At what share of Rb replaced by Cs does RbGa3 (I-4m2) reach a volume per atom of 26.747 Å³, to within 0.060 Å³? Calculations with PET-OMat-S in UPET can settle this. The settings available are 0, 33.3, 66.7 and 100 %. No other values can be run.

Starting at 0 %, the run gives 25.986 Å³. The first run already used the setting at the end of the range, and the value came out too low. That leaves only the settings on one side to try, so the next run was 66.7 %. It gave 26.767 Å³. That is within the tolerance, so the search stops here.